Using LDA in Quantum ESPRESSO 7.5, we searched for the biaxial strain in the (001) plane giving a maximum zone-centre phonon frequency without LO shift of 1988.97 cm⁻¹ for MgC2 (rutile), to within 1.00 cm⁻¹. Only the settings -0.5, 0, +0.5 and +1 % were accessible to the calculations.

The search began at 0 %, with a result of 1979.53 cm⁻¹. The result fell short of the target. To find the direction, a second run followed at +1 %, which gave 1962.02 cm⁻¹. A linear estimate from the last two runs put the target near -0.54 %, so we ran at -0.5 %, the closest setting available. It gave 1988.90 cm⁻¹. That result lay close enough to the target of 1988.97 cm⁻¹, so no further runs were made.